In this protocol the mean nearest-neighbour distance of 10 crystals of space group P-6m2 that contain tellurium is calculated one crystal after the other with rev-vdW-DF2 in VASP until one of them reaches 2.823 Å within 0.010 Å.

For every candidate the mean atomic mass is known in advance, and it is given in the table below.

| candidate | mean atomic mass (u) |
|---|---|
| NbGaTe2Se2 | 96 |
| VWTe2S2 | 92 |
| ZnPbTe2 | 132 |
| ScNbTe2Se2 | 92 |
| VReTe2S2 | 93 |
| ZrMoTe4 | 116 |
| VPtTe2Se2 | 110 |
| WSnTe4 | 135 |
| Mo2Te3S | 101 |
| NbReTe4 | 132 |

Among crystals of space group P-6m2 that contain tellurium, a higher mean atomic mass has in earlier results mostly gone together with a larger mean nearest-neighbour distance. The search uses this to decide which candidate to try.

The first candidate is WSnTe4, for which the mean nearest-neighbour distance comes out as 2.918 Å.

Since the result lies above the target, we turn to a crystal with a lower mean atomic mass, namely ZrMoTe4 at 116 u. It gives 2.823 Å.

This lies within the tolerance around the target of 2.823 Å, so this crystal is the one sought, found after two runs.